The pressure required for a target lattice parameter b in Y2AlBN4 (Cm)

We sought the pressure at which the lattice parameter b of Y2AlBN4 (Cm) reaches 3.397 Å within 0.008 Å, using r2SCAN calculations in VASP 6.6.1. Calculations are available only at the following settings: 0, 2.5, 5, 7.5 and 10 GPa.

An initial calculation at 0 GPa yields 3.449 Å. It is known that pressure usually shortens the lattice parameters. As the value so far was too high, the search moved to 5 GPa, where the result was 3.352 Å. Drawing a straight line through the two most recent runs gives an estimate of about 2.7 GPa. The nearest setting available is 2.5 GPa, which yields 3.395 Å. This lies within the tolerance of the target value, and the search therefore stops here.

For reference, all calculations are collected below in the sequence in which they were carried out.

```
pressure (GPa)  b (Å)
0               3.449
5               3.352
2.5             3.395
```